The aim is to find, among 9 crystals that contain hydrogen, a crystal with a band gap of 3.41 eV, accepted within 0.10 eV. Each candidate is calculated separately with PW91, using FLEUR. The crystal structures used here were relaxed beforehand with PBEsol. For all candidates, the mean atomic mass is available before the search begins. The values are as follows.

| candidate | mean atomic mass (u) |
|---|---|
| LuH2 (fluorite) | 59.0 |
| V2GeSnH2 (Pmm2) | 49.2 |
| LiHS (Ama2) | 13.3 |
| SrH2 (fluorite) | 29.9 |
| CuAgB2H8 (P3m1) | 16.8 |
| ZrV2SnH2 (Pmm2) | 52.3 |
| KMnH3 (cubic perovskite) | 19.4 |
| SrGa2H2 (P-3m1) | 45.8 |
| Li4AsH (I4_1/a) | 17.3 |

Previous results for crystals that contain hydrogen point to a common trend, in which candidates with a higher mean atomic mass mostly have a smaller band gap. This trend is used to pick the next candidate.

Starting with SrH2, the calculated band gap is 0.85 eV.

The result is below the target. The search therefore moves to a crystal with a lower mean atomic mass, CuAgB2H8 (16.8 u), which gives 2.63 eV.

To bring the value up, the next candidate should have a lower mean atomic mass. The choice is LiHS, at 13.3 u, which gives 3.36 eV.

This crystal is the one that was looked for, so the search ends here.